Control of the maximum zone-centre phonon frequency without LO shift of BN (wurtzite) by biaxial strain in the (0001) plane

This search seeks the biaxial strain in the (0001) plane at which the maximum zone-centre phonon frequency without LO shift of BN (wurtzite) equals 1149 cm⁻¹ within 4 cm⁻¹, computed with PBE in VASP. The accessible settings are restricted to -3, -1.5, 0, +1.5 and +3 %.

The run at 0 % returns 1110 cm⁻¹.

A second point is needed, as the value is too low and its trend unknown. At −3 %, it is 1150 cm⁻¹.

This is within tolerance of the target, and no further runs are needed.

Between the runs, interpolation gives about −2.92 % for exactly 1149 cm⁻¹.